This search goes through 8 crystals that contain cobalt for a net spin moment per atom of 1.48 μB, within 0.01 μB. WC calculations in Quantum ESPRESSO 7.5 treat one candidate at a time. The structures used here are r2SCAN relaxations. Earlier calculations give the density of states near the Fermi level of each candidate:

| candidate | DOS within 0.2 eV of the Fermi level (states/eV per atom) |
|---|---|
| Co5Pd (P-3m1) | 1.10 |
| ZnFeCo2 (Heusler) | 0.77 |
| Ba2CoMoO6 (Fm-3m) | 0.44 |
| Fe2CoSn (F-43m) | 0.75 |
| Fe4Co5Ni (P4/mmm) | 0.89 |
| InFeCo2 (Heusler) | 0.39 |
| FeCo2Pb (Heusler) | 1.30 |
| GaFeCo2 (Heusler) | 0.27 |

The choice is guided by earlier results for crystals that contain cobalt: where the density of states near the Fermi level is higher, the net spin moment per atom is mostly larger as well. The first candidate is Ba2CoMoO6, with a net spin moment per atom of 0.30 μB. Too low. Next comes Co5Pd, with a higher density of states near the Fermi level of 1.10 states/eV per atom. Result: 1.48 μB. That matches 1.48 μB within the tolerance. The search stops after two runs.